**Search among crystals of space group Pm for a prescribed minimum direct gap**

Which of 12 crystals of space group Pm has a minimum direct gap of 0.762 eV within 0.100 eV? To answer this, the minimum direct gap was calculated candidate by candidate using PBEsol in the unnamed plane-wave code.

The table below lists the mean nearest-neighbour distance of each candidate as known from earlier calculations.

```
candidate   mean nearest-neighbour distance (Å)
Zr2HfGeO8                                 1.907
YAl2GaN4                                  1.931
Si2GeN4                                   1.749
ScAl2GaN4                                 1.918
TaVO5                                     1.813
Zn4Te3Se                                  2.535
Ga4SeS3                                   2.338
AlGaIn2As4                                2.495
TaNbP2O10                                 1.659
Si4GeSnN8                                 1.760
Ta3NbSe10                                 2.379
ZrHfTi2S8                                 2.465
```

Among crystals of space group Pm, a larger mean nearest-neighbour distance has mostly gone with a smaller minimum direct gap in earlier results, and the selection was made accordingly. First, Zr2HfGeO8 was calculated. The result is 4.101 eV. Since the value exceeds the target, Zn4Te3Se was taken next because of its larger mean nearest-neighbour distance of 2.535 Å. The result is 0.807 eV. This crystal is the one sought, and the search ends after two runs.